Searching crystals that contain cobalt for a target density

Here, 10 crystals that contain cobalt are candidates. One of them should have a density of 9.808 g/cm³, within 0.100 g/cm³. The candidates are calculated one by one with LDA, using SIESTA 5.4.2. The table below gives the known mean atomic mass of every candidate.

| candidate | mean atomic mass (u) |
|---|---|
| Co5CuAg2 (P3m1) | 71.74 |
| In2CoNi (P4/mmm) | 86.82 |
| Al4CoNiIr2 (Cmmm) | 76.25 |
| Co5Cu (C2/m) | 59.70 |
| Hf3Co2RuB3 (Amm2) | 87.43 |
| CoNiO2 (R-3m) | 37.41 |
| CoNi (P4/nmm) | 58.81 |
| CoPtSi2 (P2_1) | 77.55 |
| CaCoO2 (P4/mmm) | 32.75 |
| CoAg (WC type) | 83.40 |

For crystals that contain cobalt, earlier results indicate that mean atomic mass and density mostly rise together. The candidates are chosen with this in mind.

First, Co5CuAg2 is calculated. The result is 10.068 g/cm³. This is too high. So a crystal with a lower mean atomic mass is taken next: Co5Cu, with 59.70 u. It gives 9.768 g/cm³. With this crystal, the search is complete after two runs.